Runs with PBE in ABINIT are used to find the biaxial strain in the (10-10) plane at which LiMnS2 (R-3m) reaches a Fermi velocity of 3.397 ×10⁵ m/s. A deviation of up to 0.004 ×10⁵ m/s is accepted. We can run at -2.25, -1.5, -0.75 and 0 %. No other settings are possible.

The first run, at 0 %, gives 3.409 ×10⁵ m/s.

The first run at an extreme setting gave a value that was too high. This leaves settings on one side only. We therefore try −1.5 %. The result is 3.361 ×10⁵ m/s.

Between −1.5 % and 0 %, the value must pass the target. A run at −0.75 % gives 3.398 ×10⁵ m/s.

This falls within the tolerance of the target value, 3.397 ×10⁵ m/s. The search ends after three runs.

Between the runs, the interpolated setting for exactly 3.397 ×10⁵ m/s is about −0.770 %.